**Search over biaxial strain in the (001) plane for the band gap of Zn2BeHgTe4 (C2)**

Target for Zn2BeHgTe4 (C2): band gap of 0.770 eV, tolerance 0.010 eV. The setting varied is biaxial strain in the (001) plane. Calculations use PBEsol in VASP. We can compute at 0, +0.8, +1.6 and +2.4 %, and at no setting in between.

Run 1: 0 %, result 0.932 eV.

Run one sat at the edge of the available settings and came out too high. With one side left to search, +0.8 % is next. Result: 0.861 eV.

Drawing a line through the last two results gives about +1.83 %. At +1.6 % the result is 0.767 eV.

This is within tolerance of the target, so the search ends.